# Matching a target Young's modulus within crystals with the zinc-blende structure

This report follows a search among 8 crystals with the zinc-blende structure. The target is a Young's modulus of 96 GPa within 2 GPa, and we calculate each candidate with r2SCAN+D3(BJ) in GPAW. The table shows the volume per atom of every candidate, taken from earlier calculations.

| candidate | volume per atom (Å³) |
|---|---|
| HgTe | 34.938 |
| CdS | 24.927 |
| ZnS | 19.160 |
| ZnSe | 22.246 |
| CdSe | 28.277 |
| BP | 11.549 |
| InP | 25.363 |
| HgSe | 29.333 |

The choice follows a trend from earlier results for crystals with the zinc-blende structure: where the volume per atom is larger, the Young's modulus is mostly lower. Our first calculation, for CdS, yields a Young's modulus of 46 GPa. The last value lies below the target, so the next candidate needs a smaller volume per atom. We choose ZnS (19.160 Å³), which gives 96 GPa. The result identifies this crystal as the one sought, which completes the search.